Screening crystals of four elements for a given maximum zone-centre phonon frequency without LO shift

The maximum zone-centre phonon frequency without LO shift of 12 crystals of four elements is calculated one candidate after another with PET-OMat-S in UPET, until one is within 20.00 cm⁻¹ of 668.22 cm⁻¹.

The following table gives the volume per atom of every candidate. These values come from earlier calculations.

```
candidate    structure  volume per atom (Å³)
Ta2NbWO8          C2/m                 12.34
Li4SiGeTe6          Cm                 30.83
Sr3Sc3In2C2      P-4m2                 24.84
Sr2ZnOsO6       P4/mmm                 13.06
BeFeNiSi         F-43m                  9.81
Ni2PtIrSi2        P3m1                 13.42
TaNb3Sb2As2         Cm                 19.65
Al3CuAs2Se2      P-4m2                 22.84
TaNbMoC2           R3m                 12.55
CdSn4Te2S3         R3m                 27.28
InAu2PdSn4        P2/m                 24.51
Sc2MnFeO6        Fm-3m                 10.58
```

Among crystals of four elements, a larger volume per atom has mostly gone together with a lower maximum zone-centre phonon frequency without LO shift in earlier results, and the choice was made accordingly.

Starting with Sc2MnFeO6, the calculated maximum zone-centre phonon frequency without LO shift is 796.37 cm⁻¹. The value is above the target, and Ni2PtIrSi2, with a larger volume per atom of 13.42 Å³, is tried next. It gives 389.91 cm⁻¹. A straight line through the last two results puts the target at a volume per atom of about 11.48 Å³. Of the candidates left, Ta2NbWO8 comes nearest, with 12.34 Å³, and it gives 677.64 cm⁻¹. This crystal is therefore the one that was looked for.